Which of 11 films that contain phosphorus has a surface energy of 0.567 J/m², within 0.060 J/m²? We calculate the surface energy for one candidate at a time with r2SCAN+D3(BJ)-ATM in the unnamed plane-wave code. The following table lists the mean nearest-neighbour distance for each candidate, taken from earlier calculations.

| candidate | crystal structure | film | mean nearest-neighbour distance (Å) |
|---|---|---|---|
| GaIn4P5(11-20) | R3m | 8.2 Å | 2.466 |
| Nb2AsP(010) | Imm2 | 8.5 Å | 2.516 |
| RuPSe(010) | P2_1/c | 5.9 Å | 2.306 |
| Ga2SbP(11-20) | R3m | 6.2 Å | 2.415 |
| AlGaInP3(11-20) | P3m1 | 4.0 Å | 2.320 |
| BaNaP(10-10) | P-62m | 6.8 Å | 2.991 |
| ZnAlPS(11-20) | R3m | 5.7 Å | 2.277 |
| CsCd4P3(11-20) | R-3m | 6.5 Å | 2.690 |
| In4AsP3(11-20) | P3m1 | 8.4 Å | 2.529 |
| BP(11-20) | R-3m | 9.7 Å | 1.819 |
| Sr2ZnAsP(110) | Cmc2_1 | 4.1 Å | 2.575 |

The choice follows a trend in earlier results for films that contain phosphorus: where the mean nearest-neighbour distance is larger, the surface energy is mostly lower. For the first candidate, GaIn4P5(11-20), the calculation yields a surface energy of 0.802 J/m². Too high, so we turn to Sr2ZnAsP(110), whose mean nearest-neighbour distance of 2.575 Å is larger. It gives 0.816 J/m². With Sr2ZnAsP(110), the result moves the wrong way despite the rule of thumb. Other factors besides the mean nearest-neighbour distance matter, and the search goes on. Since the value is too high, the next choice is CsCd4P3(11-20), with a larger mean nearest-neighbour distance of 2.690 Å. The calculation returns 0.604 J/m². This meets the target of 0.567 J/m², and the search stops after three runs.